This report covers a search among 11 crystals of space group Pm for a mean nearest-neighbour distance of 2.4071 Å within 0.0200 Å. Each candidate is calculated separately with MACE-MPA-0 in MACE 0.3.16.

The known mean atomic mass of each candidate is listed below.

```
candidate      mean atomic mass (u)
CoPt5Si5Ge                    103.9
CoPtIr2Si4                     93.8
AlGaIn2N4                      47.8
Sc5Al3N8                       26.1
MgZn2HgO4                      52.5
MgZnCu2O4                      35.1
Zn3Pd3GeSn                     88.3
NiPtSiGe                       88.6
Zr4W3MoSi8                     77.3
Ni2Ru2Si3Ge                    59.6
Co2PdPtSi2Ge2                  77.6
```

In earlier results for crystals of space group Pm, mean atomic masses and mean nearest-neighbour distances mostly moved in the same direction: a higher mean atomic mass, a larger mean nearest-neighbour distance. This trend guides the selection here. Run 1: NiPtSiGe, 2.3774 Å. Since the result is below target, CoPtIr2Si4 is chosen for its higher mean atomic mass of 93.8 u. It gives 2.3766 Å. Contrary to the guiding rule, CoPtIr2Si4 is further from the target. Other factors besides mean atomic mass are involved, and the search goes on. Since the result is below target, CoPt5Si5Ge is chosen for its higher mean atomic mass of 103.9 u. It gives 2.4121 Å. This crystal meets the target, and no further candidates need to be checked.